Pressure required for a given volume per atom in Al7CoCu4 (Cmm2)

The pressure at which Al7CoCu4 (Cmm2) attains a volume per atom of 13.302 Å³, within 0.070 Å³, is sought through calculations with PBEsol in Quantum ESPRESSO. The runs are restricted to 0, 4, 8 and 16 GPa.

Run one, at 0 GPa, gives 13.752 Å³. The result is too high, and because pressure lowers the volume per atom, the correction points toward 4 GPa. The run there gives 13.341 Å³. This meets the target of 13.302 Å³: at 4 GPa the value is 13.341 Å³, after two runs.